Target: a lattice parameter a of 4.061 Å ± 0.004 Å for Ba2HfTiO6 (P4/mmm). The setting varied is pressure, and each run is a PBE calculation in VASP 6.6.1. The available settings are limited to 0, 2.5, 5 and 10 GPa.

Starting at 0 GPa, the value obtained is 4.134 Å. The current value is too high, and pressure usually shortens the lattice parameters. The search therefore continued with 2.5 GPa, which produced 4.113 Å. From a linear estimate the target should lie at roughly 8.7 GPa. The run is made at 10 GPa, the closest available setting, and returns 4.058 Å. The result falls within the tolerance, which completes the search.